**How the volume per atom of SnSiO4 (C2) depends on strain along [010] under uniaxial stress**

I ran PBEsol in VASP to find the strain along [010] under uniaxial stress at which SnSiO4 (C2) reaches a volume per atom of 18.10 Å³. The tolerance was 0.01 Å³. The runs are limited to -1.5, -0.75, 0, +0.75 and +1.5 %.

The first run, at 0 %, gives 18.15 Å³. Right now the value is too high. Since stretching a crystal usually gives it more volume, I moved to -0.75 %. The value there is 18.09 Å³. That is close enough to the target of 18.10 Å³, and I stopped there. By interpolation between the runs, 18.10 Å³ falls at about -0.625 %.